Using PBE in VASP 6.6.1, I searched for the biaxial strain in the (0001) plane that gives HfZnCdGeO6 (R3) a band gap of 2.17 eV, within 0.01 eV. Runs were possible only at 0, +0.75, +1.5 and +2.25 %, so the answer is limited to these settings.

I start at 0 %, which gives 2.31 eV.

At the extreme setting used first, the computed value is too high. The remaining settings lie on a single side, and +0.75 % is taken next. It gives 2.24 eV.

A linear estimate gives about +1.50 %. The nearest setting to that is +1.5 %, where the result is 2.17 eV.

This result is within the tolerance, which ends the search after three runs.